I wanted to know at which biaxial strain in its plane the ionisation energy of Ge2SeS (single layer) reaches 4.3 eV, within 0.1 eV. I answered this with calculations using LDA in CP2K. Calculations are possible at -1.2, 0, +1.2 and +2.4 % only, and at no other setting.

The first run, at 0 %, gives 4.5 eV. The value is too high. With a single run the direction is not yet clear, so I tried +2.4 % next, which gives 4.9 eV. A straight line through the last two runs reaches the target at about -1.2 %. The nearest setting available is -1.2 %, which gives 4.3 eV. That result lies close enough to the target of 4.3 eV, and the search stops after three runs.

The table below records every run, in the order in which I performed them.

| strain (%) | ionisation energy (eV) |
|---|---|
| 0 | 4.5 |
| 2.4 | 4.9 |
| -1.2 | 4.3 |